## Search among crystals that contain potassium for a target maximum zone-centre phonon frequency without LO shift

Goal: find which of 14 crystals that contain potassium has a maximum zone-centre phonon frequency without LO shift of 1036.7 cm⁻¹, within 30.0 cm⁻¹. Candidates are calculated one at a time with PET-OMat-S in UPET 0.3.1.

Known mean nearest-neighbour distance of the candidates, from earlier calculations:

<table>
<tr><th>candidate</th><th>mean nearest-neighbour distance (Å)</th></tr>
<tr><td>K2CuBr2Cl (P3m1)</td><td>2.956</td></tr>
<tr><td>KBO2 (Fd-3m)</td><td>1.844</td></tr>
<tr><td>K4PbP2 (R-3m)</td><td>3.090</td></tr>
<tr><td>RbKCd2F6 (Fm-3m)</td><td>2.429</td></tr>
<tr><td>KNiO2 (I-42d)</td><td>2.082</td></tr>
<tr><td>RbKVF6 (F-43m)</td><td>2.128</td></tr>
<tr><td>K4SnP2 (R-3m)</td><td>3.033</td></tr>
<tr><td>KTiAsCl2 (P-6m2)</td><td>2.606</td></tr>
<tr><td>KMnCO3F (P-6m2)</td><td>1.737</td></tr>
<tr><td>K3Cd2Cl7 (I4/mmm)</td><td>2.780</td></tr>
<tr><td>KMgBi (P4/nmm)</td><td>3.258</td></tr>
<tr><td>K2IrMoO6 (P4/mmm)</td><td>2.114</td></tr>
<tr><td>KLaTaFeO6 (F-43m)</td><td>2.138</td></tr>
<tr><td>K2InTl (F-43m)</td><td>3.565</td></tr>
</table>

The choice is guided by earlier results for crystals that contain potassium: there, a larger mean nearest-neighbour distance mostly means a lower maximum zone-centre phonon frequency without LO shift. The first calculation, for K2InTl, gives 119.8 cm⁻¹. Since the value is too low, we pick KLaTaFeO6, whose mean nearest-neighbour distance is smaller at 2.138 Å. The result is 833.4 cm⁻¹. Below target. The next candidate, KBO2, has a smaller mean nearest-neighbour distance of 1.844 Å and gives 1028.0 cm⁻¹. With the target, 1036.7 cm⁻¹, met, this is the crystal sought. The search ends after three runs.